# Tuning the lattice parameter c of Zr2As3P (Pm) through the share of Zr replaced by Hf

The aim of this part of the work was to locate the share of Zr replaced by Hf for which the lattice parameter c of Zr2As3P (Pm) equals 9.011 Å within a tolerance of 0.001 Å. The calculations were carried out with r2SCAN in the unnamed plane-wave code. Since runs are possible only at 0, 6.25, 12.5 and 25 %, the answer is restricted to these values.

An initial calculation at 6.25 % yields 9.008 Å. This value is too low, and since a single run does not show in which direction to proceed, a second calculation was performed at 0 %, giving 9.015 Å. The search ended without a suitable setting. The results for the neighbouring settings 0 % and 6.25 % bracket the target of 9.011 Å, but neither lies within the tolerance. The closer of the two is 6.25 %, at 9.008 Å, and linear interpolation between them places the target at about 3.6 %.